This entry determines the pressure at which the mean nearest-neighbour distance of Ge2C3 (R3m) reaches 1.7854 Å, within 0.0009 Å, using rVV10 calculations in Quantum ESPRESSO 7.5. The data cover the settings 0, 2, 4, 6 and 8 GPa and no others.

At 0 GPa, the starting point, the result is 1.8044 Å. At this point the value is too high. From physics, pressure usually brings the atoms closer together, so 2 GPa comes next, with a result of 1.7998 Å. Drawing a straight line through the two latest results puts the target near 8.3 GPa. At 8 GPa, the nearest setting, the result is 1.7856 Å. With that, the result lies within the tolerance, and the search stops after three runs.